Task: find the biaxial strain in the (0001) plane at which the mean nearest-neighbour distance of Sn3Te2Se (P-3m1) reaches 3.0633 Å, within 0.0009 Å. Each run calculates the mean nearest-neighbour distance with WC in GPAW. The available settings are -2.25, -1.5, -0.75 and 0 %. Runs at other settings are not possible.

The first run, at -0.75 %, gives 3.0556 Å. With the value too low, the search moves toward 0 % because stretching a crystal usually moves its atoms apart. That run gives 3.0630 Å. With this result inside the tolerance, the search for 3.0633 Å is complete.